### Searching crystals that contain calcium for a target effective electron mass

Goal: an effective electron mass of 1.982 mₑ, within 0.020 mₑ, among 12 crystals that contain calcium. Candidates are calculated singly with PBEsol in Quantum ESPRESSO 7.5. Table: minimum direct gap for each candidate, taken from earlier calculations.

```
candidate   structure  minimum direct gap (eV)
Na3CaYSe4       P-43m                    2.682
SrCa2F6         P-3m1                    7.201
Ca2OsH6         Fm-3m                    2.656
Ca2PbO4        I4/mmm                    1.926
CaZrMoO6         P312                    2.878
CaMgZnO3         P3m1                    1.831
RbCaHfNbO6      F-43m                    2.489
KCaHfNbO6       F-43m                    2.497
CaZn3O4         P-43m                    1.471
CaBe2N2         P-3m1                    2.864
CaZn2CdO4        Amm2                    0.813
CaMg2Sb2        P-3m1                    1.382
```

For crystals that contain calcium, earlier results link minimum direct gap and effective electron mass: where the minimum direct gap is larger, the effective electron mass is mostly larger. This trend guides the choice. For the first candidate, Na3CaYSe4, the result is 0.377 mₑ. The result is too low. With a larger minimum direct gap of 2.878 eV, CaZrMoO6 is next and gives 1.973 mₑ. This is the crystal sought. It was found after two runs.